At what strain along [110] under uniaxial stress does the volume per atom of Ba2ZrTiO6 (Fm-3m) come to 13.806 Å³ (within 0.005 Å³)? To find out, we ran r2SCAN calculations in the unnamed plane-wave code. Runs can only be done at the following settings: 0, +0.5, +1 and +1.5 %.

Our first run is at +0.5 %, with a result of 13.773 Å³.

So far the result is too low. The physics helps here: stretching a crystal usually gives it more volume. Following that, we go to +1 %, which gives 13.809 Å³. This is close enough to the target of 13.806 Å³, which ends the search after two runs.